The question addressed here is what biaxial strain in the plane normal to [001] gives Pt (fcc) a volume per atom of 14.74 Å³, allowing a deviation of 0.02 Å³. It is answered by calculations with LDA in the unnamed plane-wave code. Calculations are available only at -1, -0.5, 0, +0.5, +1.5 and +3 %.

Starting at +3 %, the calculation returns 15.00 Å³.

So far the value is too high. It is known that stretching a crystal usually gives it more volume. The search therefore continues with +0.5 %, and the result is 14.82 Å³.

From a linear estimate based on the last two runs, about -0.61 % is expected to give the target. The calculation is therefore run at -0.5 % and returns 14.73 Å³.

This agrees with the target of 14.74 Å³ within the tolerance, and the search ends after three runs.

The following table gives all runs described above, in the order in which they were made.

```
strain (%)  volume per atom (Å³)
3                          15.00
0.5                        14.82
-0.5                       14.73
```